**Adjustment of biaxial strain in the (001) plane to reach a specified density for Si2GeN4 (Imma)**

The biaxial strain in the (001) plane at which the density of Si2GeN4 (Imma) reaches 4.78 g/cm³, within 0.01 g/cm³, is determined from SevenNet-l3i5 calculations performed with SevenNet. Only the settings -1.6, -0.8, 0, +0.8 and +1.6 % were accessible to the calculations.

An initial run at 0 % yields 4.87 g/cm³. Because stretching a crystal usually lowers its density and the current value was too high, +0.8 % was chosen for the next run, giving 4.82 g/cm³. A straight line through the last two runs reaches the target at about +1.44 %. The nearest available setting, +1.6 %, gives 4.78 g/cm³. The target of 4.78 g/cm³ is thus met within the tolerance, and no further runs were required.